Our goal is a minimum direct gap of 1.07 eV, within 0.05 eV, and the candidates are 11 crystals of space group Pm. Each is calculated separately with rev-vdW-DF2 using VASP 6.6.1. Below, the candidates are listed together with their mean atomic mass, which is already known.

| candidate | mean atomic mass (u) |
|---|---|
| GeSnSe2S2 | 69 |
| GeSnSe2 | 87 |
| Cu2C2SN2O | 28 |
| CdSnO2 | 66 |
| Pb8TeSe5S2 | 140 |
| Mg2CdSnO4 | 43 |
| Ge3SnSe2S2 | 70 |
| Ge3PbTe4 | 117 |
| In8Se7S | 94 |
| Mo4Se7S | 81 |
| PtSnSe3S | 97 |

Among crystals of space group Pm, a higher mean atomic mass has mostly gone together with a smaller minimum direct gap in earlier results, and the search uses this to decide which candidate to try. Taking Pb8TeSe5S2 first, we obtain 0.25 eV. Being below the target, the result points toward a lower mean atomic mass, so we calculate PtSnSe3S (97 u) and find 0.45 eV. The result falls short of the target. We therefore choose CdSnO2, with its lower mean atomic mass of 66 u, and the calculation gives 1.52 eV. A straight line through the last two results puts the target at a mean atomic mass of about 79 u. Of the candidates left, Mo4Se7S comes nearest, at 81 u, and it gives 1.10 eV. Mo4Se7S meets the target with 1.10 eV, after four runs in all.